Identification of a crystal with a target transverse speed of sound among crystals of space group F-43m

A crystal with a transverse speed of sound of 2.34 km/s, within 0.10 km/s, was searched for among 9 crystals of space group F-43m. To this end, the transverse speed of sound was computed with Quantum ESPRESSO, using PBEsol, for one candidate at a time.

The mean nearest-neighbour distance of each candidate, as known from earlier calculations, is listed in the following table.

| candidate | mean nearest-neighbour distance (Å) |
|---|---|
| Li2InNi | 2.649 |
| BaSrHfTiO6 | 2.152 |
| CsRbPtI6 | 2.959 |
| TlAgGeF6 | 2.019 |
| BeMoO4 | 1.639 |
| Sc4ZnCdO8 | 2.073 |
| CsRbPdCl6 | 2.594 |
| TiSi5N8 | 1.849 |
| Li2GaRh | 2.559 |

The choice of the next candidate was based on earlier results for crystals of space group F-43m, according to which a larger mean nearest-neighbour distance is mostly accompanied by a lower transverse speed of sound. The search was started with Li2GaRh, giving 2.56 km/s. As the value was too high, Li2InNi was taken next because of its larger mean nearest-neighbour distance of 2.649 Å. A value of 2.34 km/s was obtained. This crystal is therefore the one that was sought, and the search was ended.